### SiC (wurtzite): biaxial strain in the (11-20) plane required for a target mean nearest-neighbour distance

Runs with r2SCAN in the unnamed plane-wave code are used to locate the biaxial strain in the (11-20) plane at which the mean nearest-neighbour distance of SiC (wurtzite) equals 1.8935 Å, within 0.0008 Å. Runs can be set up at 0, +0.8, +1.6 and +2.4 %. Intermediate settings are not possible.

Starting at +2.4 %, the result is 1.8983 Å. Current value: too high. Since stretching a crystal usually moves its atoms apart, the next setting is +0.8 %. Result: 1.8881 Å. From a linear estimate through the last two points, the target lies at about +1.65 %. The nearest setting available is +1.6 %, which gives 1.8933 Å. That meets the target 1.8935 Å within tolerance. Search stopped after three runs.